Our task is to find a crystal. It should have a minimum direct gap of 4.069 eV, within 0.100 eV. The candidates are 15 crystals that contain oxygen, and we calculate them one by one with r2SCAN in VASP.

We already know the formation energy for every candidate from earlier calculations. Here they are.

| candidate | structure | formation energy (eV/atom) |
|---|---|---|
| Ca2TiSnO6 | P4mm | -2.8943 |
| ZrSi2GeO8 | Imm2 | -2.6974 |
| Mg4HfSnO8 | P2/m | -2.9220 |
| Sr2ZrHfO6 | Fm-3m | -3.6580 |
| LaLuSc2O6 | P-3m1 | -3.7861 |
| ZrHf3O8 | Immm | -3.8536 |
| Mg4HfTiO8 | C2/m | -3.2718 |
| BaNaTiNbO6 | F-43m | -3.1031 |
| SnSe2O6 | Pa-3 | -1.1712 |
| Ca2NbBiO6 | I4/m | -2.6218 |
| Ag2SO4 | Fddd | -1.0217 |
| Mg3ZnO4 | P-43m | -2.5877 |
| Zn2AlIn3O8 | R-3m | -2.0194 |
| TaAgO3 | R-3c | -2.2546 |
| KInO2 | R-3m | -1.5277 |

We can use earlier results for crystals that contain oxygen. In these, a higher formation energy usually comes with a smaller minimum direct gap. So the formation energy helps us choose.

The first candidate is Mg4HfTiO8. Its minimum direct gap comes out as 3.455 eV.

This falls short of the target. Next we look for a lower formation energy. We take ZrHf3O8, whose formation energy is -3.8536 eV/atom. It yields 4.300 eV.

By a straight line through the last two points, the target lies near -3.6946 eV/atom in formation energy. Sr2ZrHfO6 (-3.6580 eV/atom) is nearest and gives 4.075 eV.

This is the crystal we were looking for. The search stops here.